The question was at which pressure the density of V2O5 (Pmmn) reaches 3.43 g/cm³, within 0.01 g/cm³. I answered it with PBE+D3(BJ) calculations in VASP 6.6.1. For the setting itself, the options are limited to 0, 0.5, 1 and 2 GPa.

At 0.5 GPa, the first result was 3.40 g/cm³. With the current value too low, and given that pressure raises the density, the sensible next step was 2 GPa. It produced 3.48 g/cm³. Drawing a straight line through the last two results puts the target near 1.06 GPa, so I went to the closest setting, 1 GPa, and got 3.43 g/cm³. Since that falls inside the tolerance, no further runs were needed. In total it took three runs.

The table that follows lists the same runs again, in the order in which they were made.

```
pressure (GPa),density (g/cm³)
0.5,3.40
2,3.48
1,3.43
```